Finding the biaxial strain in the (001) plane that gives YIn2N3 (Immm) its wanted volume per atom

At which biaxial strain in the (001) plane does the volume per atom of YIn2N3 (Immm) reach 13.868 Å³, within 0.020 Å³? Calculations with PBE in GPAW answer this. The available runs use -0.8, 0, +0.8 and +1.6 %, and nothing lies in between.

Starting at 0 %, we find 13.551 Å³. At this point the value is too low. The next run uses +1.6 %, because stretching a crystal usually gives it more volume, and it gives 13.872 Å³. This meets the target of 13.868 Å³ within the tolerance, after two runs in total.